We look for a minimum direct gap of 1.79 eV, within 0.20 eV, among 11 crystals that contain magnesium. The candidates are calculated one after the other with HSE06@PBE, run in GPAW. Before these calculations, each structure had been relaxed with PBEsol. We start from what is known. The following table lists the mean atomic mass of each candidate.

| candidate | structure | mean atomic mass (u) |
|---|---|---|
| K2MgF4 | I4/mmm | 25.5 |
| MgZnPI | P3m1 | 61.9 |
| MgZn3Se4 | P3m1 | 67.0 |
| MgAl2O4 | Imma | 20.3 |
| MgSnN2 | Pna2_1 | 42.8 |
| MgCdS2 | R3m | 50.2 |
| SrMg2Sb2 | P-3m1 | 76.0 |
| K2MgH4 | I4/mmm | 15.2 |
| Mg2SiO4 | spinel | 20.1 |
| NaMgHBr2 | Pmmm | 41.6 |
| Li2MgGeO4 | C2/m | 21.9 |

In earlier results for crystals that contain magnesium, crystals with a higher mean atomic mass mostly show a smaller minimum direct gap. The choice of candidate follows this trend. The search opens with Li2MgGeO4, whose minimum direct gap turns out to be 5.28 eV. That is too high, so next we pick a crystal with a higher mean atomic mass: MgCdS2, at 50.2 u. It gives 2.89 eV. From the last two points, a straight line gives a mean atomic mass of about 63.2 u for the target. We pick MgZnPI, whose mean atomic mass of 61.9 u is nearest, and obtain 1.73 eV. We are now within the tolerance, so this is the crystal the search was meant to find.